## Minimum direct gap target across crystals of space group P2_1/c

Which of 11 crystals of space group P2_1/c has a minimum direct gap of 4.017 eV, within 0.090 eV? Candidates are calculated one by one with PBE+D3(BJ) in VASP.

Mean nearest-neighbour distance of the candidates, from earlier calculations:

```
candidate  mean nearest-neighbour distance (Å)
LiAuI4                                   2.714
Se3Cl2                                   2.321
SiSe2                                    2.292
SbOF                                     2.075
Te3Cl2                                   2.611
ZrSe2                                    2.680
InTeI                                    2.896
GaH3O3                                   1.130
AgP2                                     2.281
HfSe2                                    2.661
SbTeI                                    2.925
```

The choice follows a trend seen before in crystals of space group P2_1/c. A larger mean nearest-neighbour distance there mostly means a smaller minimum direct gap.

Starting with HfSe2, the minimum direct gap comes out as 0.830 eV. Result too low. Next candidate GaH3O3, mean nearest-neighbour distance 1.130 Å, smaller than before. Result 4.058 eV. Search closed. GaH3O3 reaches 4.058 eV against a target of 4.017 eV.